Finding the biaxial strain in the (0001) plane at which ZnHgS2 (P3m1) reaches a target density

Here the biaxial strain in the (0001) plane is varied until the density of ZnHgS2 (P3m1) comes to 6.49 g/cm³, allowing 0.01 g/cm³ either way. Each run is a PET-OMAD-S+D3(BJ) calculation in UPET 0.3.1. The set of settings is fixed at -1.6, -0.8, 0, +0.8 and +1.6 %, and runs outside that set are not possible.

Starting at +1.6 %, the calculation gives 6.27 g/cm³. Here it helps to recall that stretching a crystal usually lowers its density. The value is currently too low, so the next run uses +0.8 % and gives 6.33 g/cm³. A linear estimate based on the last two runs suggests -1.33 %. The closest setting is -1.6 %, and the calculation there gives 6.52 g/cm³. The results at -1.6 % and +0.8 % bracket the target. A run at 0 %, in between, gives 6.39 g/cm³. With the target between the values at -1.6 % and 0 %, the next setting is -0.8 %. The result is 6.45 g/cm³. The search ends without a match. Settings -1.6 % and -0.8 % are neighbours, and their results bracket 6.49 g/cm³, yet both fall outside the tolerance. Of the two, -1.6 % comes closest at 6.52 g/cm³. Interpolating linearly between them puts the target at roughly -1.26 %.